At which share of Bi replaced by Sb does the volume per atom of InBi (P4/nmm) reach 29.9 Å³, within 0.1 Å³? Calculations with OFR2 in VASP answer this. Calculations are available only at the following settings: 0, 25, 50, 75 and 100 %.

A first calculation at 100 % yields 28.2 Å³. Starting at an extreme setting gave a value below the target. The remaining candidates therefore all lie on one side, and 75 % is tried next. The result is 28.7 Å³.

Drawing a straight line through the last two results puts the target near 15 %. At the nearest setting, 25 %, the result is 29.5 Å³. The linear estimate from the last two runs is about 0 %. We take 0 %, the nearest setting available, and obtain 29.9 Å³. The target is reached at 0 %, with 29.9 Å³, after four runs.